## Locating the shear strain ε_xz at which TiO2 (rutile) reached the desired shortest interatomic distance

In this section, the shear strain ε_xz was sought at which the shortest interatomic distance of TiO2 (rutile) reached 1.915 Å to within 0.001 Å. The runs were made with LDA in the unnamed code. No settings other than 0, +0.33, +0.67, +1, +1.33, +1.67 and +2 % could be used for the runs.

Starting at +0.67 %, the calculation gave 1.924 Å.

As the result lay above the target and the direction was not yet known, a second run was made at +1.33 %. This gave 1.920 Å.

A straight line through the last two runs reached the target at about +2.15 %. The nearest available setting was +2 %, which gave 1.916 Å.

It fell within the tolerance, so the search stopped at this point.